Searching crystals that contain niobium for a target minimum direct gap

We calculate the minimum direct gap of 10 crystals that contain niobium with LDA in VASP, one candidate at a time, until one comes within 0.07 eV of 0.93 eV. The structures used here were relaxed beforehand with PBE+D3(BJ).

The following table gives the mean atomic mass of each candidate, known before the search starts.

```
candidate,mean atomic mass (u)
NbCl5 (P2_1/c),45.03
NbBiBr8 (C2/m),94.11
Li2NbPS6 (R3),33.01
Nb2Mo2O11 (R-3m),36.91
NbReWS6 (Cm),72.81
NbSe2Br2 (P-1),82.13
NbS2Cl2 (C2/m),45.59
NaNbCl6 (P2_1/c),41.07
NbReSe2S2 (Cm),83.53
NbBiI8 (C2/m),131.71
```

The search draws on a trend seen in earlier results for crystals that contain niobium: a higher mean atomic mass mostly comes with a smaller minimum direct gap. The first candidate is NaNbCl6, and its minimum direct gap comes out at 2.13 eV. Too high, so we pick a candidate with a higher mean atomic mass. NbBiBr8 has 94.11 u and gives 0.41 eV. A straight line through the last two results puts the target at a mean atomic mass of about 78.07 u. Of the candidates left, NbSe2Br2 comes nearest with 82.13 u, and it gives 0.83 eV. Since we fell short, the next choice is NbReWS6, with a lower mean atomic mass of 72.81 u. Its result is 1.00 eV. This crystal meets the target within the tolerance. The search took four runs in total.